## Target density among crystals that contain vanadium

Which of 14 crystals that contain vanadium has a density of 8.10 g/cm³, within 0.30 g/cm³? Candidates are calculated one at a time with PBEsol in GPAW.

The table gives the known mean atomic mass for every candidate.

\begin{tabular}{lrr}
\hline
candidate & structure & mean atomic mass (u) \\
\hline
VSO & Pmn2\_1 & 33.00 \\
Ta5VC4 & P-3m1 & 100.37 \\
V2FeCoNi6Pd6 & I-42m & 75.46 \\
TaV2C3 & P-62c & 53.14 \\
ZrVN2 & P3m1 & 42.55 \\
NbVN2 & P-6m2 & 42.97 \\
YV2BiO8 & I-4 & 43.98 \\
HfTa2V2C5 & Immm & 70.23 \\
NbV4Si3 & I4/mcm & 47.62 \\
VGa3 & Pm-3n & 65.03 \\
HfVS4 & P-4m2 & 59.61 \\
HfV3O8 & C2/m & 38.28 \\
Sc2NbVGa4Sb4 & C222 & 83.31 \\
KVF3 & cubic perovskite & 29.41 \\
\hline
\end{tabular}

For crystals that contain vanadium, earlier results link the mean atomic mass to the density. Those with a higher mean atomic mass mostly have a higher density. The search makes use of this trend.

For HfVS4, the first candidate, the density is 5.50 g/cm³. Since the value is too low, Sc2NbVGa4Sb4 is taken next for its higher mean atomic mass of 83.31 u. The result is 7.33 g/cm³. A straight line through the last two results puts the target at a mean atomic mass of about 93.28 u. Of the remaining candidates, Ta5VC4 comes nearest, with 100.37 u. It gives 13.19 g/cm³. By the search rule and the results so far, the wanted crystal should have a mean atomic mass from 83.31 u to 100.37 u. Among the untried candidates, none has a mean atomic mass in this range. The search therefore ends here. The closest result is 7.33 g/cm³, obtained for Sc2NbVGa4Sb4.